At which biaxial strain in the (100) plane does the electronic permittivity of Li2PdO2 (Immm) reach 4.756, within 0.008? Calculations with r2SCAN+D3(BJ) in the unnamed plane-wave code are used to find out. Relaxation of the structures was done separately, with PBE, before the present calculations. No setting other than 0, +1, +2 and +3 % is available for a run.

At 0 %, the starting point, the result is 4.912. A value too high at the extreme setting leaves settings on one side only. Of these, +2 % comes next. Its result is 4.804. A straight line through the last two runs reaches the target at about +2.9 %. The nearest available setting is +3 %, which gives 4.755. This is within the tolerance, and the search ends.